**Locating a prescribed band gap among crystals of three elements**

The task is to identify, among 11 crystals of three elements, one with a band gap of 1.40 eV within 0.06 eV. Calculations with PBEsol in GPAW 26.7.0 with local orbitals are carried out for one candidate at a time. The geometries were not relaxed in the present calculations. They had been relaxed earlier with r2SCAN.

The known values of mean atomic mass for the candidates are collected in the table below.

| candidate | structure | mean atomic mass (u) |
|---|---|---|
| TaTlS3 | Pnma | 96 |
| NaBeAs | P6_3/mmc | 36 |
| NaBeP | P6_3/mmc | 21 |
| NaBeSb | P6_3/mmc | 51 |
| Cd2SeS | Pmn2_1 | 84 |
| MgZn3Te4 | P-43m | 91 |
| NaBeBi | P6_3/mmc | 80 |
| Pb8TeSe7 | C2/m | 146 |
| Cu3SbTe4 | I-42m | 103 |
| Cd5Te3Se2 | C2/m | 110 |
| Be4Te3Se | P-4m2 | 62 |

Earlier results for crystals of three elements show that those with a higher mean atomic mass mostly have a smaller band gap, and this guides the choice of candidates. The search started from TaTlS3, for which the calculated band gap is 0.46 eV. Since the value falls short of the target, the next candidate was chosen with a lower mean atomic mass. This is NaBeSb, at 51 u, and the result was 1.00 eV. As the value is too low, the search moved to a lower mean atomic mass, taking NaBeAs (36 u). The outcome was 1.40 eV. This identifies the crystal sought, and no further candidates need to be examined.